Controlling the longitudinal speed of sound of ZrB2 (P6/mmm) with the share of Zr replaced by Nb

Runs with PBEsol in VASP 6.6.1 were used to locate the share of Zr replaced by Nb at which the longitudinal speed of sound of ZrB2 (P6/mmm) equals 9.242 km/s to within 0.020 km/s. The set of possible settings is fixed: 0, 33.3, 66.7 and 100 %.

A first calculation at 0 % returns 9.635 km/s. The opening run was at the limit of the settings and gave too high a value. All other settings are therefore on the same side, and 66.7 % came next. It returned 9.326 km/s. Linearly, the last two runs point to about 85 %. The nearest setting is 100 %, and the calculation there gives 9.249 km/s. The search ends at 100 %, where the value of 9.249 km/s meets the target. It needed three runs.